Searching crystals of space group R3m for a given volume per atom

Which of 10 crystals of space group R3m has a volume per atom of 15.37 Å³? A deviation of up to 0.80 Å³ is accepted. The volume per atom is computed with PBEsol in Quantum ESPRESSO 7.5, for one crystal after another.

Each candidate's mean atomic mass is available before the search starts. The values are as follows.

```
candidate  mean atomic mass (u)
RbLiBrCl                     52
Ti2Mo2C3                     46
ZrHfCN                       74
TiNbC                        51
CdZnS2                       60
HfC                          95
MnCdTe2                     106
Ge2Pb5C3                    122
ZnPbTe2                     132
ZrCrCN                       42
```

For crystals of space group R3m, earlier results show a trend. Where the mean atomic mass is higher, the volume per atom is mostly larger. The choice of candidates follows this trend.

The search begins with ZrHfCN, which gives a volume per atom of 12.05 Å³.

The value falls short of the target. A crystal with a higher mean atomic mass is chosen next: HfC, at 95 u. It gives 15.66 Å³.

The sought crystal has been found. No further candidates are checked.